This search determines the strain along [001] under uniaxial stress that brings the transverse strain of TiAl (P4/mmm) to 0.321 %, within 0.030 %. Calculations use r2SCAN and are performed in VASP. Runs are available only at the following settings: -1, -0.5, +0.5 and +1 %.

At -0.5 %, the calculated value is 0.159 %. Because a crystal that is stretched in one direction usually shrinks across it, and the value obtained so far is too low, the search moves to -1 %. This run gives 0.308 %. The search is terminated: the tolerance is satisfied after two runs.